# Finding the biaxial strain in the (100) plane that gives Pt2Si (I4/mmm) a target mean nearest-neighbour distance

I wanted to find the biaxial strain in the (100) plane at which the mean nearest-neighbour distance of Pt2Si (I4/mmm) reaches 2.4457 Å, within 0.0008 Å, using r2SCAN+D3(BJ)-ATM+SOC calculations in the unnamed code. Only the settings 0, +1.2, +2.4 and +3.6 % are open to me for calculations.

At 0 %, the first result was 2.4630 Å. I started at the end of the available range and got a value that was too high. That leaves only the settings on one side, and I continued with +1.2 %, which gave 2.4571 Å. A straight line through the last two runs reaches the target at about +3.5 %. The nearest available setting is +3.6 %, which gave 2.4460 Å. The result lies within the tolerance of the target, so no further runs are needed.